The volume per atom of MoSbBr (P-6m2) depends on the pressure. The aim is a value of 20.67 Å³, within 0.05 Å³. The runs use LDA in CP2K. Calculations are available only at 0, 1, 2 and 3 GPa.

The first run is at 1 GPa. It gives 21.02 Å³.

A result that is too high calls for a change of setting. The change is chosen because pressure lowers the volume per atom. 2 GPa is taken next. It yields 20.68 Å³. This value is close enough to the target. The search is complete.